Among 11 crystals that contain tellurium, we look for one with a band gap within 0.20 eV of 2.24 eV. Calculations with HSE06@PBE in GPAW are run for one candidate at a time. The crystal structures were relaxed beforehand with PBEsol. Each candidate's mean atomic mass is already available, as the table shows.

| candidate | mean atomic mass (u) |
|---|---|
| MgZnCd2Te2S2 (P1) | 79.23 |
| ZnCdHgTe3 (Imm2) | 126.86 |
| K3NaTe2O6 (P-3) | 40.96 |
| Zn2Pb2Te2SeS (P3m1) | 113.92 |
| Zn5PbTe5Se (P3m1) | 104.26 |
| WTeO6 (P4/mmm) | 50.93 |
| Zn6TeSe4S (P3m1) | 72.32 |
| SrZnTeSe (R3m) | 89.89 |
| NaPTeSe (P3m1) | 65.13 |
| GeTe2O6 (P2_1/c) | 47.09 |
| Sn2PbTe2Se (P3m1) | 129.80 |

For crystals that contain tellurium, earlier results show that mean atomic mass and band gap mostly move in opposite directions: a higher mean atomic mass usually means a smaller band gap. The choice follows from this. First, ZnCdHgTe3 is calculated. The result is 1.05 eV. To bring the value up, we pick a crystal whose mean atomic mass is lower: Zn2Pb2Te2SeS, at 113.92 u. The result is 1.05 eV. The result is below the target. We therefore turn to a crystal with a lower mean atomic mass, namely SrZnTeSe (89.89 u), and obtain 1.75 eV. The linear estimate from the last two results is a mean atomic mass of about 73.07 u. Of the crystals left, Zn6TeSe4S, at 72.32 u, is nearest, and it gives 1.29 eV. This runs against the rule of thumb: Zn6TeSe4S takes us further from the target. Other factors besides the mean atomic mass play a part, so the search goes on. To bring the value up, we pick a crystal whose mean atomic mass is lower: WTeO6, at 50.93 u. The result is 2.15 eV. This is the crystal we were looking for, so the search ends here.